### Picking one of the crystals of space group C222 by its minimum direct gap

The goal is a minimum direct gap of 2.3 eV, within 0.2 eV, among 14 crystals of space group C222. The candidates are calculated one by one with PBEsol in GPAW 26.7.0. Before these calculations, all structures were relaxed with r2SCAN. The following table lists the mean atomic mass of all candidates, which is already available.

| candidate | mean atomic mass (u) |
|---|---|
| Al4Cu2AsPSe4 | 54.7 |
| Si2GeO6 | 25.0 |
| ZnBe2Br6 | 62.5 |
| GePb2O6 | 64.8 |
| Zn3Te2Se | 88.4 |
| ZnBe2F6 | 21.9 |
| ZnBe2H6 | 9.9 |
| Ge2SnO6 | 40.0 |
| ZnBe2Cl6 | 32.9 |
| ZnCd3HgTe4Se | 119.3 |
| Mg3Te2Se | 67.8 |
| ZrHfTi2O8 | 41.1 |
| Sc4Cu2AsPSe4 | 60.7 |
| ZnCd3PbTe4Se | 119.9 |

The choice is guided by a pattern seen in earlier results for crystals of space group C222: a higher mean atomic mass mostly comes with a smaller minimum direct gap.

Starting with Zn3Te2Se, the minimum direct gap is 0.4 eV.

Because the result is too low, we choose Sc4Cu2AsPSe4 next, whose mean atomic mass of 60.7 u is lower. Its value is 0.5 eV.

Below target. The next choice is ZnBe2Cl6, with a lower mean atomic mass of 32.9 u. Its result is 4.6 eV.

A straight line through the last two results puts the target at a mean atomic mass of about 48.5 u. Of the remaining candidates, Al4Cu2AsPSe4 comes nearest with 54.7 u, and it gives 0.7 eV.

The linear estimate from the last two results is a mean atomic mass of about 45.8 u, so we take ZrHfTi2O8, whose mean atomic mass of 41.1 u is nearest among those left. It gives 2.2 eV.

That matches the target of 2.3 eV closely enough, and this crystal is the one the search was after.